## Finding the biaxial strain in the (10-10) plane that gives La2CdAu4Ge (R-3m) the wanted density

I looked for the biaxial strain in the (10-10) plane that brings the density of La2CdAu4Ge (R-3m) to 10.845 g/cm³, within 0.009 g/cm³, using PET-OMat-S in UPET 0.3.1. The calculations can only be done at 0, +0.8, +1.6 and +2.4 %. Any answer has to come from that set.

Starting at 0 %, the result is 11.036 g/cm³. The value so far is too high. Since stretching a crystal usually lowers its density, the next setting to try is +0.8 %, which gave 10.975 g/cm³. Going by a straight line through the previous two points, the target should be near +2.50 %. At +2.4 %, the nearest setting on offer, the result is 10.846 g/cm³. That's within the tolerance, so the search is done.